We are given 9 crystals of space group P-4m2 and wish to find one whose mean nearest-neighbour distance lies within 0.0200 Å of 2.1269 Å. The mean nearest-neighbour distance is computed for a single candidate at a time, with PET-OMat-S in UPET.

We start from the following table, which gives the known mean atomic mass of each candidate.

| candidate | mean atomic mass (u) |
|---|---|
| ZnSnSb2 | 106.90 |
| MgSnN2 | 42.76 |
| Si3Ge | 39.22 |
| ZrSnO4 | 45.66 |
| MnCoNi3Pt3 | 109.40 |
| HfTiO4 | 48.39 |
| WSnS4 | 71.80 |
| Li2VSe2 | 44.55 |
| Ga2O3 | 37.49 |

Among crystals of space group P-4m2, a higher mean atomic mass has mostly gone with a larger mean nearest-neighbour distance in earlier results, and this guides which candidate to try.

1. Take Li2VSe2 first. Its calculated mean nearest-neighbour distance is 2.5603 Å.
2. To bring the value down, we move to Si3Ge, whose mean atomic mass of 39.22 u is lower. Its result is 2.3854 Å.
3. Too high, so a lower mean atomic mass is wanted. We take Ga2O3 (37.49 u), which yields 2.0471 Å.

Taking the results so far together with the rule that has guided the search, the crystal we are looking for should have a mean atomic mass between 37.49 u and 39.22 u. None of the candidates not yet tried falls within that range, so the search ends here. The closest result was that of Ga2O3, at 2.0471 Å.